We look for the pressure that brings the product of resistivity and mean free path of TiN (rock salt) to 5.93 ×10⁻¹⁶ Ω m², to within 0.01 ×10⁻¹⁶ Ω m², calculating with PBEsol in VASP. Calculations were possible only at 0, 3, 6 and 12 GPa.

The search begins at 6 GPa, with a result of 5.89 ×10⁻¹⁶ Ω m². The value is below the target. With only one run we cannot tell which direction helps, so we try 0 GPa as well, which gives 5.96 ×10⁻¹⁶ Ω m². The straight line through the last two points meets the target at roughly 2.6 GPa. At 3 GPa, the closest available setting, the result is 5.93 ×10⁻¹⁶ Ω m². The result is within the tolerance, so the search is complete after three runs in total.